### Finding the pressure that gives a target density for Ca2VN3 (C2/c)

The aim is the pressure at which Ca2VN3 (C2/c) has a density of 3.46 g/cm³ (tolerance 0.01 g/cm³). Runs were done with MACE-MPA-0 in MACE. Only 0, 2, 4 and 6 GPa can be run, and nothing in between.

I began at 0 GPa and got 3.38 g/cm³. The value so far is too low. Since pressure raises the density, the next setting to try is 2 GPa, which gives 3.46 g/cm³. The target was 3.46 g/cm³, and this result is within the tolerance, which ends the search.